# Search among crystals that contain hafnium for a wanted formation energy

Calculations with PBE in VASP were run one candidate at a time to find which of 12 crystals that contain hafnium had a formation energy of -0.8194 eV/atom, within 0.1000 eV/atom.

The mean atomic mass of each candidate was already known and is listed below.

| candidate | mean atomic mass (u) |
|---|---|
| ZrHf4Pb5O15 (Cmm2) | 83.25 |
| HfSi (P6_3/mmc) | 103.29 |
| Hf2CoNi2Si4 (Imm2) | 71.74 |
| HfTa2C3 (Immm) | 96.07 |
| SrHfO3 (P4/mbm) | 62.82 |
| ZrHfCN (Cm) | 73.93 |
| ZrHfGe2 (Pmmn) | 103.74 |
| Y2HfTiO7 (C2/m) | 46.92 |
| ZrHfCuP (P2_1/m) | 91.06 |
| BaHfS3 (I4/mcm) | 82.40 |
| Hf6Al8Ga8Ni7 (Fm-3m) | 77.77 |
| Ce3HfO8 (P4/mmm) | 60.57 |

Previous results for crystals that contain hafnium pointed to a higher formation energy in those with a higher mean atomic mass, and this served as the guide for the search.

The calculation for the first candidate, Y2HfTiO7, gave -3.4604 eV/atom.

Because the last result was too low, ZrHf4Pb5O15, with a higher mean atomic mass of 83.25 u, was calculated next and gave -2.5621 eV/atom.

The result was below the target, and we moved to a higher mean atomic mass with ZrHfGe2 (103.74 u), which gave -0.5383 eV/atom.

The last two results, joined by a straight line, suggested a mean atomic mass of about 100.89 u. The next run was therefore for HfSi, at 103.29 u, and gave -0.1522 eV/atom.

With HfSi, the result moved away from the target although the rule of thumb suggested otherwise, so the mean atomic mass was not the only factor at work. The search continued. Since the value was too high, the next candidate had a lower mean atomic mass. This was HfTa2C3, with a mean atomic mass of 96.07 u, and it gave -0.7973 eV/atom.

This crystal met the requirement, and no further candidates were checked.